We searched for the biaxial strain in the (010) plane at which the in-plane stress of Si7Ge3 (R3m) equals 2.30 GPa to within 0.30 GPa. All runs used PBEsol as implemented in GPAW 26.7.0. Runs can be performed at -1.6, -0.8, +0.8 and +1.6 %, and at no other setting.

The first run, at +1.6 %, gave 2.97 GPa. So far the result is too high. It is known that more stretching needs more tensile stress. The search therefore moves to −0.8 %. There the value is −1.57 GPa.

Because the target lies between the results for −0.8 % and +1.6 %, we chose +0.8 % in between. This run gave 1.51 GPa. The search ends without a suitable setting. The neighbouring settings +0.8 % and +1.6 % bracket the target of 2.30 GPa. Both results lie outside the tolerance. The nearer result is 2.97 GPa, obtained at +1.6 %. Linear interpolation places the target at about +1.23 %.

The table that follows reports each run in the order of calculation.

```
strain (%)  in-plane stress (GPa)
1.6                          2.97
−0.8                        −1.57
0.8                          1.51
```